One at a time, candidates from 16 crystals that contain tantalum are calculated with SevenNet-l3i5 in SevenNet until one shows an elastic constant C11 of 476 GPa, within 10 GPa.

From earlier calculations, the volumes per atom of the candidates are as follows.

| candidate | volume per atom (Å³) |
|---|---|
| Zr4TaC5 (I4/mmm) | 12.77 |
| TaNb3In2Ge4Sb2 (I4mm) | 19.36 |
| TiTaC2 (P4/mmm) | 10.76 |
| Ta6CuAu (Pm-3) | 17.56 |
| Li2TaSbO6 (P4/m) | 11.54 |
| Ta6AlSi (Pm-3) | 17.16 |
| HfTa3C2N2 (P3m1) | 11.68 |
| HfTaNbSi3 (I4mm) | 17.84 |
| TaTeF2 (P4/mmm) | 22.88 |
| ZrTaNb2N4 (P3m1) | 11.15 |
| Ta3S4 (P6_3/m) | 19.22 |
| Na2TaNbO6 (R-3) | 12.31 |
| Ta5WN6 (P-31m) | 10.81 |
| TiTa2NbCo8 (P3m1) | 12.58 |
| TaRuPb2O6 (Fm-3m) | 13.21 |
| Zr2Ta3NbN6 (P-6m2) | 11.20 |

Earlier results for crystals that contain tantalum show that those with a larger volume per atom mostly have a lower elastic constant C11. This relation guides the choice among the candidates. For TiTaC2, the first candidate, the calculated elastic constant C11 is 530 GPa. This is too high, so a crystal with a larger volume per atom comes next: Na2TaNbO6, with a volume per atom of 12.31 Å³. It gives 236 GPa. A linear estimate from the last two results places the target near a volume per atom of 11.04 Å³. The closest remaining candidate is ZrTaNb2N4, at 11.15 Å³, which yields 516 GPa. By a linear estimate, a volume per atom of about 11.32 Å³ should meet the target. Among the remaining crystals, Zr2Ta3NbN6 lies nearest with 11.20 Å³. Its result is 479 GPa. The result agrees with 476 GPa within the tolerance, which identifies this crystal as the one sought.